For AlN (wurtzite), the pressure is adjusted until the band gap comes to 4.225 eV, within 0.020 eV. The band gap is calculated with PBEsol in GPAW 26.7.0. Runs are available only at 0, 2, 4 and 8 GPa.

The first setting is 2 GPa. It gives 4.144 eV. The value is below the target. The direction is not yet known. A second run at 0 GPa gives 4.063 eV. A straight line through the last two results meets the target near 4.0 GPa. The run at 4 GPa gives 4.221 eV. This value lies close enough to the target of 4.225 eV. The search is complete.